This memo reports a search among 8 crystals that contain ruthenium for one with a maximum zone-centre phonon frequency without LO shift of 242.69 cm⁻¹, to within 20.00 cm⁻¹. Candidates are calculated one after another with CHGNet 0.3.0 using the chgnet package. The table below lists the volume per atom of each candidate, taken from earlier calculations.

```
candidate	structure	volume per atom (Å³)
VIr2RuO8	Cmm2	10.79
NiRu	P4/mmm	12.33
AlRu	CsCl type	13.48
TaIr2RuO8	Cmm2	11.26
VRuBi2O6	P4/mmm	12.45
TiRu2PbO6	R3	12.09
TaRuO4	Cmmm	11.60
RuSi	P2_13	13.13
```

Among crystals that contain ruthenium, a larger volume per atom has mostly gone with a lower maximum zone-centre phonon frequency without LO shift in earlier results, and the search uses this as a guide.

A first calculation for TaRuO4 returns 614.87 cm⁻¹. Next, RuSi, picked for its larger volume per atom of 13.13 Å³ because the last value was too high. It returns 233.09 cm⁻¹. This is the crystal the search was looking for, so it ends here.